Density of SiC5 (P3m1) as a function of biaxial strain in the (0001) plane

For SiC5 (P3m1), the biaxial strain in the (0001) plane is sought at which the density equals 3.315 g/cm³ to within 0.009 g/cm³. Each run uses r2SCAN in GPAW. Calculations are available only at -1.5, -0.75, 0, +0.75 and +1.5 %.

The first run, at 0 %, gives 3.366 g/cm³. It is known that stretching a crystal usually lowers its density. With the value so far too high, the search moves to +0.75 %, which yields 3.320 g/cm³. This run is within the tolerance, and the search concludes after two runs.